Which of the crystals that contain gallium has the wanted maximum zone-centre phonon frequency without LO shift?

The goal is a maximum zone-centre phonon frequency without LO shift of 368 cm⁻¹, within 30 cm⁻¹. There are 11 crystals that contain gallium to choose from, and each is calculated with PET-MAD-S 1.6 in UPET only when needed.

Earlier calculations give the volume per atom of each candidate, listed in the table below.

\begin{tabular}{lr}
\hline
candidate & volume per atom (Å³) \\
\hline
YGa2B3N6 (P3m1) & 9.5 \\
Al3GaInSb5 (Imm2) & 30.5 \\
AlGa2In3N6 (Amm2) & 10.9 \\
Al2GaSb2P (Imm2) & 26.1 \\
AlGa2PN2 (P3m1) & 13.6 \\
VGaS4 (Cmmm) & 18.9 \\
YGaAs2 (P-4m2) & 28.3 \\
GaBBi2 (P3m1) & 26.2 \\
Al7GaP8 (Pm) & 20.6 \\
Al3Ga4Sb3As4 (R3m) & 25.5 \\
Rb2GaAuH6 (Fm-3m) & 12.6 \\
\hline
\end{tabular}

In earlier results for crystals that contain gallium, crystals with a larger volume per atom mostly show a lower maximum zone-centre phonon frequency without LO shift. That is the rule used here to select candidates.

We start with Rb2GaAuH6. Its maximum zone-centre phonon frequency without LO shift comes out as 961 cm⁻¹. With the value above the target, YGaAs2 is chosen for its larger volume per atom of 28.3 Å³. It yields 227 cm⁻¹. The last two results, joined by a straight line, point to a volume per atom of about 25.3 Å³. Of those left, Al3Ga4Sb3As4 with 25.5 Å³ is nearest. It yields 366 cm⁻¹. Since the result lies within the tolerance, the search is over and this crystal is the one sought.